**A worked search: the minimum direct gap of crystals of space group P3m1 that contain phosphorus**

Which of 8 crystals of space group P3m1 that contain phosphorus had a minimum direct gap of 0.99 eV, within 0.06 eV? To find out, we calculated the minimum direct gap of one candidate at a time, using WC in FLEUR. As a first step, done beforehand, the crystal structures had been relaxed with PBE.

For every candidate, the mean atomic mass was known in advance. It is given in the table below.

```
candidate   mean atomic mass (u)
Ga5InAs3P3                  65.1
AlIn2AsP2                   65.6
Al2AsP                      40.0
AlIn2P3                     58.3
AlGa2AsP2                   50.5
Al2GaP3                     36.1
GaIn2P3                     65.4
AlInAsP                     61.9
```

Our choice was guided by earlier results for crystals of space group P3m1 that contain phosphorus. In those, a higher mean atomic mass had mostly come with a smaller minimum direct gap. We started with AlIn2AsP2. Its minimum direct gap was 0.69 eV. The last value was too low, so we looked for a lower mean atomic mass. With 61.9 u, AlInAsP fit, and it gave 0.54 eV. Against the rule of thumb, AlInAsP took us further from the target. This showed that the mean atomic mass alone did not decide the result, and the search went on. Since the value was too low, the next candidate needed a lower mean atomic mass. We took AlGa2AsP2 (50.5 u), which gave 1.16 eV. The result was above the target. We therefore picked AlIn2P3, with a higher mean atomic mass of 58.3 u, and got 0.95 eV. The value lay within the tolerance, so this crystal was the one, and the search was complete after four runs.